Here the task was to find, among 8 crystals of space group I-4m2, a crystal with a minimum direct gap of 8.3 eV (tolerance 0.1 eV). We worked through them one by one with B3LYP calculations in VASP. The geometries came from an earlier relaxation with r2SCAN.

The table below gave the mean atomic mass of each candidate, known before the search started.

\begin{tabular}{lr}
\hline
candidate & mean atomic mass (u) \\
\hline
KScF4 & 26.7 \\
KGaF4 & 30.8 \\
Y2VPO8 & 32.3 \\
KAlF4 & 23.7 \\
Mg4CdO5 & 29.0 \\
ScTaSiGeO8 & 37.9 \\
Sc2AsPO8 & 27.0 \\
KInF4 & 38.3 \\
\hline
\end{tabular}

The choice was guided by earlier results for crystals of space group I-4m2, where those with a higher mean atomic mass mostly had a smaller minimum direct gap.

1. Our first calculation was for KGaF4 and gave a minimum direct gap of 7.8 eV.
2. That was too low, so the next crystal had a lower mean atomic mass. It was Mg4CdO5, with 29.0 u, and it gave 3.8 eV.
3. This time the rule of thumb failed. Mg4CdO5 took us further from the target, so the mean atomic mass was not all that counted. We kept going. To bring the value up, the next pick had a lower mean atomic mass. It was KAlF4, whose mean atomic mass was 23.7 u, and the result was 9.1 eV.
4. With the result above the target, we chose KScF4, which had a higher mean atomic mass at 26.7 u, and got 8.3 eV.

That matched 8.3 eV, which made this the crystal we had been after.